Control of longitudinal speed of sound in MgB2 (P6/mmm) by share of Mg replaced by Ti

This study identifies, by calculation, the share of Mg replaced by Ti required for the longitudinal speed of sound of MgB2 (P6/mmm) to equal 11.63 km/s within 0.03 km/s. All runs use PBEsol as implemented in Quantum ESPRESSO. Runs are available exclusively at 0, 25, 50, 75 and 100 %, and no intermediate settings were examined.

The first calculation, at 25 %, gives 10.95 km/s. With the result too low and only one point available, the trend cannot be inferred, so we also calculate at 50 %, obtaining 11.27 km/s. A linear estimate based on the last two runs places the target near 78 %. The closest setting available is 75 %, which yields 11.55 km/s. The last step went the right way but stopped short of the target, so 100 % is tried next, returning 11.70 km/s. Although the results for the adjacent settings 75 % and 100 % enclose the target of 11.63 km/s, neither is sufficiently close. The search therefore ends without a match, the best result being 11.70 km/s for 100 %. Interpolating linearly gives an estimate of roughly 88 %.